The strain along [001] under uniaxial stress at which CuCl (zinc blende) has a transverse strain of -0.519 % (tolerance 0.090 %) is determined from a series of PBE+D4 calculations with CP2K. Calculations are available only at -2, -1, +1 and +2 %.

The first run, at -2 %, gives 0.920 %. It is known that a crystal that is stretched in one direction usually shrinks across it. As the value so far is too high, the search continued with -1 %. The result was 0.460 %. The straight line through the previous two results meets the target at roughly +1.1 %, so the next run is at +1 %, the closest setting available. It gives -0.462 %. This satisfies the tolerance for the target value -0.519 %, and the search ends after three runs.